For 14 crystals of three elements, AM05 calculations in VASP determine the net spin moment per atom one crystal at a time until one matches 1.627 μB within 0.060 μB. All structures use geometries that r2SCAN relaxed beforehand.

Earlier calculations supply these values of the density of states near the Fermi level for the candidates:

```
candidate          DOS within 0.2 eV of the Fermi level (states/eV per atom)
Cr2AlN (P6_3/mmc)                                                        1.1
SrCo2As2 (I4/mmm)                                                        0.7
BaCo2As2 (I4/mmm)                                                        0.7
Mn2SiGe (P2_1)                                                           0.9
Co3Ni4Cu3 (P3m1)                                                         1.0
TiCoF6 (Fm-3m)                                                           0.8
VIrO4 (Cmmm)                                                             0.6
MnCo5Pd2 (I4/mmm)                                                        1.1
K2RhF6 (P-3m1)                                                           0.8
MnCo5Ni2 (I4/mmm)                                                        1.2
MnCo5Pt2 (I4/mmm)                                                        1.3
K2IrF6 (P-3m1)                                                           0.8
HfCrN2 (P-3m1)                                                           0.4
Sr2MnO3 (Immm)                                                           0.2
```

Among crystals of three elements, a higher density of states near the Fermi level mostly goes with a larger net spin moment per atom, according to earlier results. The search uses this to pick candidates. The search begins with HfCrN2, which gives 0.591 μB. Since the value is too low, we move to a higher density of states near the Fermi level and calculate Co3Ni4Cu3 (1.0 states/eV per atom), which yields 0.687 μB. To raise the value, the next candidate is MnCo5Pt2, with a higher density of states near the Fermi level of 1.3 states/eV per atom. It gives 1.580 μB. This is the crystal the search looks for, so the search stops.